The band gap of CeO2 (fluorite) depends on the biaxial strain in the (001) plane. Target: 1.931 eV, tolerance 0.009 eV. Each run is an mBJ calculation in VASP 6.6.1. Structures were not relaxed in these runs. They had been relaxed earlier with r2SCAN. Runs are possible at 0, +0.75, +1.5 and +2.25 % only.

The first run is at 0 %. It gives 2.044 eV. Too high on the first run, which used an end setting. The remaining settings all lie on one side. Next: +1.5 %. Result: 1.930 eV. This is within the tolerance. The search ends after two runs.